This search uses PBE in GPAW 26.7.0 to find out at which thickness of a film with (11-20) faces the surface energy of CoPdSeO (R3m) comes to 0.569 J/m², within 0.008 J/m². For this, the options are 4.8, 6.3, 7.9 and 9.5 Å, with nothing outside that list.

We start at 9.5 Å, which gives 0.339 J/m². Run one used an extreme setting, and its value was too low. That leaves settings on one side only, and 7.9 Å comes next, giving 0.406 J/m². Since the last step helped but fell short, we continue to 4.8 Å. The result is 0.568 J/m². This result is within tolerance, and the search is done.

Here are all the runs from above, in the order they were carried out.

| thickness (Å) | surface energy (J/m²) |
|---|---|
| 9.5 | 0.339 |
| 7.9 | 0.406 |
| 4.8 | 0.568 |